We search 8 crystals that contain germanium for a density of 4.12 g/cm³. The tolerance is 0.20 g/cm³. Candidates are calculated one at a time with PBE in CP2K.

Each candidate's mean atomic mass is known in advance, as follows:

```
candidate	mean atomic mass (u)
Ti3Co3SiGe2 (P-6)	54.86
SiGe7 (R3)	67.06
PdIr3Si2Ge2 (Pm)	110.56
ZrWGe2 (Immm)	105.08
Zr2SiGe (Pmmm)	70.79
NiPdSiGe (Pmm2)	66.46
Pd6SiGe2 (P3)	90.21
SiGe3O8 (P3)	31.16
```

The trend holds within crystals that contain germanium. Earlier results link a higher mean atomic mass to a higher density in most cases. So the mean atomic mass guides the choice.

First candidate: NiPdSiGe, with a density of 7.79 g/cm³. Above the target, so we move to a lower mean atomic mass. SiGe3O8 (31.16 u) yields 2.96 g/cm³. Too low. The next choice is Ti3Co3SiGe2, whose mean atomic mass is higher, at 54.86 u. Its result is 6.72 g/cm³. The search ends here without a match. From the results so far and the rule that guided the search, the wanted crystal should have a mean atomic mass between 31.16 u and 54.86 u. None of the untried candidates has a mean atomic mass in that range. The closest result was that of SiGe3O8, at 2.96 g/cm³.